There are 12 crystals of space group Cmcm that contain oxygen to choose from. The aim is a band gap of 5.9 eV, within 0.2 eV. Candidates are calculated one after the other with r2SCAN in VASP. The formation energy of each candidate is known from earlier calculations. The values are listed below.

| candidate | formation energy (eV/atom) |
|---|---|
| SrBeO2 | -2.94 |
| HfAl2O5 | -3.49 |
| NiPbO2 | -1.04 |
| NaCuO2 | -1.17 |
| CrAg2O4 | -1.12 |
| NaMgPO3 | -1.77 |
| BiPO4 | -2.14 |
| Li2TeO4 | -1.57 |
| Sr3Sn2O7 | -2.61 |
| VFeO4 | -2.16 |
| Li2SeO4 | -1.55 |
| VCrO4 | -2.50 |

The choice is guided by a trend. For crystals of space group Cmcm that contain oxygen, those with a higher formation energy mostly show a smaller band gap. A first calculation, for CrAg2O4, gives a band gap of 1.1 eV. This is too low. The next candidate should have a lower formation energy. We take SrBeO2, with a formation energy of -2.94 eV/atom. It gives 4.1 eV. The value is too low. A lower formation energy is called for, so HfAl2O5 comes next (-3.49 eV/atom). The result is 5.9 eV. With this result the target is met. The search ends here.